Ionisation energy across films with (111) faces that contain chlorine: searching for a target value

To find which of 12 films with (111) faces that contain chlorine has an ionisation energy of 6.84 eV within 0.06 eV, I calculated the ionisation energy for one candidate at a time with PBEsol in Quantum ESPRESSO.

From earlier calculations we already know the band gap of each candidate:

```
candidate	crystal structure	film	band gap (eV)
Sr3Cl2F4(111)	–	10 Å, Cl at the surface	5.38
BaCl2(111)	fluorite	4.2 Å	5.20
Cs2GeCl6(111)	Fm-3m	5.9 Å	2.47
Ge4Cl(111)	–	13 Å, H-capped, Cl at the surface	0.19
SrCl2(111)	fluorite	4.0 Å	5.06
CaCl2(111)	fluorite	11.5 Å	5.02
Cs2SnCl6(111)	Fm-3m	17.9 Å	2.70
CaBrCl(111)	–	8 Å, Br at the surface	4.88
Ge3Cl(111)	–	10 Å, H-capped, Cl at the surface	0.24
Si3Cl(111)	–	9 Å, H-capped, Cl at the surface	0.81
CaICl(111)	–	8 Å, I at the surface	4.22
CaClF(111)	–	8 Å, F at the surface	4.74
```

Among films with (111) faces that contain chlorine, a larger band gap has mostly gone together with a higher ionisation energy in earlier results, and we can use that to pick candidates. Starting with SrCl2(111), the result is 7.20 eV. To bring the value down, the next candidate needs a smaller band gap. That is CaICl(111), with 4.22 eV, which gives 7.11 eV. Too high. A smaller band gap should help, so Cs2SnCl6(111) is next, with a band gap of 2.70 eV, and it gives 6.83 eV. So this crystal is the one, found after three runs.